# What strain along [010] under uniaxial stress gives Zr3HfO8 (Pmm2) the mean nearest-neighbour distance we are after

Our target is a mean nearest-neighbour distance of 2.0714 Å for Zr3HfO8 (Pmm2), within 0.0006 Å, and the setting to vary is the strain along [010] under uniaxial stress. Each run is a MACE-MPA-0 calculation in MACE 0.3.16. The choice is limited, as the calculations can be carried out only at -2.4, -1.6, -0.8 and 0 %.

The opening run is made at -2.4 % and returns 2.0696 Å.

At this point the value is too low. It is well established that stretching a crystal usually moves its atoms apart, so -1.6 % is the sensible next step. It gives 2.0724 Å.

Neither -2.4 % nor -1.6 % will do, although the target of 2.0714 Å sits between their results. These are neighbouring settings, so nothing in between is available. The best that can be offered is -1.6 %, at 2.0724 Å, while a linear estimate places the ideal setting near -1.89 %.